The task is to find the pressure that brings the change in volume per atom of RbHf2GaO6 (P4/mmm) to −1.6 %, within 0.2 %. Each run is a calculation with PBEsol in CP2K. Only the settings 2.5, 5, 7.5 and 10 GPa are available for the calculations.

We begin at 5 GPa. The result is −3.0 %.

The result is below the target. To learn which way the value moves, we run at 7.5 GPa. This gives −4.4 %.

A linear estimate from the last two runs gives about 2.5 GPa. The nearest setting we can use is 2.5 GPa. There the value is −1.6 %.

The value matches the target within the tolerance. The search is complete after three runs.